Searching crystals of space group I4/mmm for a target maximum zone-centre phonon frequency without LO shift

Which of 11 crystals of space group I4/mmm has a maximum zone-centre phonon frequency without LO shift of 504 cm⁻¹, within 20 cm⁻¹? We calculate the maximum zone-centre phonon frequency without LO shift for one candidate at a time with PET-MAD-S 1.6 in UPET. Earlier calculations give the bulk modulus for every candidate. These values are collected in the following table.

```
candidate   bulk modulus (GPa)
ZrHf3N4                 224.69
Rb2AgPdF6                62.13
Ba3PdO4                  89.10
Zr2HfN3                 213.66
Nb4CN2                  234.08
TaPd8                   168.05
Ti2MoCN2                273.42
ZnPb2TeSe2               45.06
Cd2SnTe3                 45.66
Ti4AlSi3                127.29
YSc2AlN4                186.85
```

Earlier results for crystals of space group I4/mmm suggest a rule. Those with a higher bulk modulus mostly show a higher maximum zone-centre phonon frequency without LO shift, and this steers the choice.

We start with Cd2SnTe3 and obtain a maximum zone-centre phonon frequency without LO shift of 119 cm⁻¹. This is too low, so the next candidate has a higher bulk modulus: Zr2HfN3, with 213.66 GPa. It gives 491 cm⁻¹. This crystal meets the target of 504 cm⁻¹, and the search stops here.